This search looks for the biaxial strain in the (0001) plane at which the density of ScGaO3 (R32) hits 5.026 g/cm³ to within 0.010 g/cm³, using PBE as implemented in VASP. Runs are possible only at -2.4, -1.2, 0, +1.2 and +2.4 %.

Starting point: 0 %, which gives 4.885 g/cm³. The value so far is too low. Since stretching a crystal usually lowers its density, the next setting to try is -1.2 %, which gives 4.952 g/cm³.

Drawing a straight line through the last two points puts the target near -2.5 %. So we go to -2.4 %, which gives 5.022 g/cm³. This is within the tolerance, and the search is complete after three runs.

To keep the record complete, every run described above appears in the table below, earliest first.

```
strain (%)  density (g/cm³)
0                     4.885
-1.2                  4.952
-2.4                  5.022
```